Search among 12 crystals of space group Cc that contain oxygen for a band gap of 4.882 eV, within 0.200 eV. Each candidate is calculated separately with PBEsol, using VASP 6.6.1. Earlier calculations give the mean nearest-neighbour distance for each candidate, as listed below.

| candidate | mean nearest-neighbour distance (Å) |
|---|---|
| SbNO | 1.95 |
| PNO | 1.58 |
| MgZnSiGeO6 | 1.75 |
| LiNbSO2 | 2.00 |
| HfSiN2O | 1.73 |
| Mg2HfSiO6 | 1.83 |
| SiGeSb2O | 2.08 |
| Li2CS2O | 1.67 |
| SnCO4 | 1.49 |
| TiSiN2O | 1.71 |
| ZrSiN2O | 1.73 |
| ZnP2O6 | 1.56 |

For crystals of space group Cc that contain oxygen, earlier results indicate that the band gap is mostly smaller where the mean nearest-neighbour distance is larger. The choice of candidates follows this trend.

First candidate: MgZnSiGeO6, with 3.159 eV. Too low, so a smaller mean nearest-neighbour distance is chosen: ZnP2O6, at 1.56 Å. Result: 4.838 eV. This crystal meets the target 4.882 eV within the tolerance, so it is the one sought. The search ends after two runs.